To answer at which strain along [110] under uniaxial stress the Young's modulus of ScAlN2 (P4/mmm) reaches 430.56 GPa within 0.50 GPa, runs with PBEsol in Quantum ESPRESSO are carried out. Only the settings -1.5, -1, -0.5 and 0 % were available for the runs.

At 0 %, the first run yields 423.53 GPa. Because the opening run already used the outermost setting and came out too low, the search could move in one direction only. The next run used -0.5 %, with the result 427.17 GPa.

Drawing a straight line through the last two results puts the target at about -0.97 %, so the next run is at -1 %, the nearest setting available. It gives 430.49 GPa. The tolerance is satisfied at this point, which concludes the search.